Which biaxial strain in the (001) plane brings the band gap of BaS2 (C2/c) to 1.95 eV, give or take 0.01 eV? The calculations below, done with r2SCAN in Quantum ESPRESSO, settle it. Before these runs, all structures were relaxed with PBEsol. The available runs are at 0, +1, +2 and +3 %, and computing at any other setting was not possible.

A first run at 0 % yields 1.83 eV. With the first run at the end of the range already too low, the search could only move one way. Running +1 % gave 1.88 eV. Drawing a straight line through the last two points puts the target near +2.4 %. At +2 %, the closest setting available, the result is 1.92 eV. A straight line through the last two runs reaches the target at about +2.8 %. The nearest available setting is +3 %, which gives 1.96 eV. That is within tolerance of the target, so the search stops here.